### A target surface energy among films that contain palladium

This search goes through 8 films that contain palladium for a surface energy of 2.46 J/m², within 0.02 J/m². LDA calculations in the unnamed plane-wave code treat one candidate at a time. Known values of the mean nearest-neighbour distance, from earlier calculations:

\begin{tabular}{lrrr}
\hline
candidate & crystal structure & film & mean nearest-neighbour distance (Å) \\
\hline
NiPdSi2(010) & P2\_1/m & 5.1 Å & 2.24 \\
Co3Pd2PtO6(100) & C2/m & 12.7 Å & 1.84 \\
Pd2Si(10-10) & P-62m & 22.2 Å & 2.41 \\
PdPtSi2(010) & Pmc2\_1 & 5.9 Å & 2.35 \\
LaPd2As2(100) & I4/mmm & 12.7 Å & 2.60 \\
NiPdGe2(010) & Pmc2\_1 & 11.9 Å & 2.37 \\
ThPd2Si2(100) & I4/mmm & 4.2 Å & 2.51 \\
Co2Ni2Pd(110) & I4mm & 7.1 Å & 2.36 \\
\hline
\end{tabular}

Among films that contain palladium, a larger mean nearest-neighbour distance has mostly gone with a lower surface energy in earlier results. The choice follows this trend.

For LaPd2As2(100), the first candidate, the surface energy comes out as 1.30 J/m². Below the target. Co3Pd2PtO6(100) has a smaller mean nearest-neighbour distance, 1.84 Å, and gives 2.47 J/m². This crystal meets the target of 2.46 J/m², and the search ends after two runs.